Which of the crystals that contain silicon has the wanted effective electron mass?

Which of 13 crystals that contain silicon has an effective electron mass of 0.312 mₑ, within 0.040 mₑ? We calculate the effective electron mass with PBEsol in GPAW 26.7.0, one candidate at a time. The band gap of each candidate is known from earlier calculations and is listed in the table below.

| candidate | structure | band gap (eV) |
|---|---|---|
| Mg2SiGeO6 | R3 | 4.59 |
| Si2GeSn3N8 | C2 | 1.06 |
| ZrSi5N8 | Pm | 2.60 |
| HfSiSnO6 | P1 | 3.21 |
| Mg2SiSnAs4 | I-4 | 1.03 |
| Be2SiSnAs4 | I-4 | 0.58 |
| SiO2 | P6_3/mmc | 5.50 |
| Zn4SiGe3N8 | P1 | 2.27 |
| NbInSiGeO8 | I-4m2 | 2.90 |
| HfSiGeSnO8 | Pm | 1.93 |
| HfSi2GeO8 | Pmm2 | 2.78 |
| Si7SnC8 | F-43m | 1.33 |
| SiO2 | I-42d | 5.80 |

We can use a trend from earlier results for crystals that contain silicon: those with a larger band gap mostly show a larger effective electron mass. The search begins with SiO2 (P6_3/mmc), for which the effective electron mass is 0.590 mₑ. This is too high, so we move to a crystal with a smaller band gap: Mg2SiGeO6, with 4.59 eV. It gives 0.401 mₑ. The result lies above the target, so we pick HfSiSnO6, whose band gap of 3.21 eV is smaller. Its result is 0.607 mₑ. HfSiSnO6 does not follow the rule of thumb, since its result lies further from the target. So the band gap is not all that counts, and the search continues. Since the result is above the target, the next candidate should have a smaller band gap. We choose HfSiGeSnO8 (1.93 eV), which gives 0.323 mₑ. This matches the target of 0.312 mₑ within the tolerance, so this crystal is the one we were looking for, found after four runs.